## Search among films with (010) faces for a specified ionisation energy

We sought, among 9 films with (010) faces, a crystal with an ionisation energy of 7.12 eV, within 0.10 eV. The ionisation energy was calculated for one candidate at a time with PBE in VASP 6.6.1. Each candidate's band gap is already known from earlier calculations, and the values are tabulated as follows.

```
candidate       crystal structure              film  band gap (eV)
Mg3CdO4(010)                   Cm             8.4 Å          1.979
Al4AsP3(010)                   Cm             3.9 Å          2.188
GeSnO4(010)              P2_12_12             5.1 Å          0.848
GaIn3Sb4(010)                  Cm             6.9 Å          0.263
SiGe5(010)                   Imm2  12.1 Å, H-capped          0.661
AlIn2SbP2(010)               Imm2             8.6 Å          0.623
LaBO3(010)                 P2_1/m             7.7 Å          3.630
YTaO4(010)                   C2/c             5.5 Å          4.042
CuSbSe2(010)                 Pnma             4.0 Å          0.357
```

For films with (010) faces, earlier calculations indicate that the ionisation energy is mostly higher where the band gap is larger. This relation informed the order in which candidates were examined. The first calculation, for LaBO3(010), yields an ionisation energy of 6.22 eV. Since the result is too low, a candidate with a larger band gap was selected, namely YTaO4(010) (4.042 eV), which gives 7.06 eV. This crystal is therefore the one sought, and the search ends here.